Crystals that contain praseodymium screened by Young's modulus

The question was which of 8 crystals that contain praseodymium had a Young's modulus of 109 GPa, within 5 GPa. It was answered by PBE calculations in VASP, one candidate after another.

Values of the mean nearest-neighbour distance were available from earlier calculations for all candidates. They are collected in the table below.

```
candidate,structure,mean nearest-neighbour distance (Å)
PrCd3,Fm-3m,3.188
PrP,rock salt,2.929
PrMg3,Fm-3m,3.207
PrMgCd2,Heusler,3.197
Pr2TiAlO6,R-3,2.031
PrMg2Cd,Heusler,3.175
PrTl3,Cu3Au type,3.435
PrN,rock salt,2.535
```

The choice of the next candidate was guided by earlier results for crystals that contain praseodymium: in these, a larger mean nearest-neighbour distance was mostly found together with a lower Young's modulus. The first calculation, for PrMgCd2, gave a Young's modulus of 59 GPa. This was too low, so a crystal with a smaller mean nearest-neighbour distance came next: PrP, with a mean nearest-neighbour distance of 2.929 Å. It gave 108 GPa. This crystal satisfied the target within the tolerance, and no further candidates were checked.